## Which of the crystals that contain tin has the desired volume per atom?

Which of the 16 crystals that contain tin has a volume per atom within 0.800 Å³ of 27.860 Å³? I calculated the candidates in turn with PBEsol, using Quantum ESPRESSO. The candidates and their known mean atomic masses are as follows.

```json
[
  {"candidate": "BeCdSnPbAs4", "structure": "I-4", "mean atomic mass (u)": 93.4},
  {"candidate": "Sn3Te2Se", "structure": "C2/m", "mean atomic mass (u)": 115.1},
  {"candidate": "TiCo2Sn", "structure": "Heusler", "mean atomic mass (u)": 71.1},
  {"candidate": "Sn3PbSe4", "structure": "Pm-3m", "mean atomic mass (u)": 109.9},
  {"candidate": "Si3GeSnC3", "structure": "R3m", "mean atomic mass (u)": 39.0},
  {"candidate": "Si3SnO8", "structure": "Immm", "mean atomic mass (u)": 27.6},
  {"candidate": "Mg4SiSnO8", "structure": "F-43m", "mean atomic mass (u)": 26.6},
  {"candidate": "Hf3Fe6Sn2C", "structure": "P-3m1", "mean atomic mass (u)": 93.3},
  {"candidate": "SiGe2Sn", "structure": "P31m", "mean atomic mass (u)": 73.0},
  {"candidate": "SnPb4Se5", "structure": "R-3m", "mean atomic mass (u)": 134.2},
  {"candidate": "SiGe5Sn2", "structure": "I-42m", "mean atomic mass (u)": 78.6},
  {"candidate": "Sn2SbI", "structure": "P-6m2", "mean atomic mass (u)": 121.5},
  {"candidate": "Ti12GaIn2Sn", "structure": "P-6m2", "mean atomic mass (u)": 62.0},
  {"candidate": "GeSnTeSe", "structure": "R3m", "mean atomic mass (u)": 99.5},
  {"candidate": "Ge2Sn", "structure": "C2/m", "mean atomic mass (u)": 88.0},
  {"candidate": "Au3Pd4Sn2", "structure": "P-3m1", "mean atomic mass (u)": 139.3}
]
```

As a guide, earlier results for crystals that contain tin suggest that a higher mean atomic mass usually goes with a larger volume per atom, and candidates are chosen on that basis.

1. For the first candidate, Ge2Sn, the volume per atom comes out as 26.589 Å³.
2. Too low, so BeCdSnPbAs4 was next, as its mean atomic mass of 93.4 u is higher. The result was 25.288 Å³.
3. For BeCdSnPbAs4, the outcome departed from the target instead of approaching it, indicating that the mean atomic mass is only a rough guide. Since the result is below the target, I chose a crystal with a higher mean atomic mass, namely GeSnTeSe (99.5 u), which gave 26.286 Å³.
4. The value is too low. Moving to a higher mean atomic mass, the next candidate was Sn3PbSe4, with 109.9 u, and it gave 26.726 Å³.
5. A linear estimate from the last two points places the target near a mean atomic mass of 136.7 u. The closest remaining candidate is SnPb4Se5, at 134.2 u, which yielded 27.894 Å³.

With this result, the crystal sought has been found, after five runs.